We look for the strain along [0001] under uniaxial stress that brings the minimum direct gap of ZnHgS2 (P3m1) to 0.839 eV, to within 0.007 eV, with rSCAN calculations run in GPAW. The calculations use structures relaxed previously with PBE. Calculations are limited to the settings -1.6, -0.8, 0, +0.8 and +1.6 %.

Starting point: 0 %, giving 0.804 eV.

The value falls short of the target. To find the direction, a second run is made at +0.8 %. It gives 0.766 eV.

A straight line through the last two runs reaches the target near −0.74 %. The nearest available setting is −0.8 %, which gives 0.840 eV.

That meets the target 0.839 eV within the tolerance. Search complete after three runs.